# The pressure at which MgZn2O3 (P3m1) attains a chosen band gap

For MgZn2O3 (P3m1), we searched for the pressure that brings the band gap to 3.342 eV, allowing a deviation of 0.010 eV, using HSE06@PBE as implemented in GPAW 26.7.0. The geometries used throughout were relaxed beforehand with PBEsol, a different method from the one used for the properties. Runs are available at 0, 4, 8, 12 and 16 GPa and at no other settings.

Beginning at 0 GPa, we find 3.055 eV. Because the first run was already at a limit of the range and came out too low, the remaining choices all fall on one side. 4 GPa was next in line and produced 3.138 eV. The linear estimate based on the last two runs is about 13.8 GPa. Running at 12 GPa, the nearest setting on offer, gives 3.284 eV. From a straight line through the last pair of results, the target should be reached near 15.2 GPa. The nearest setting available to us is 16 GPa, and it yields 3.347 eV. This meets the target of 3.342 eV within the tolerance, which concludes the search.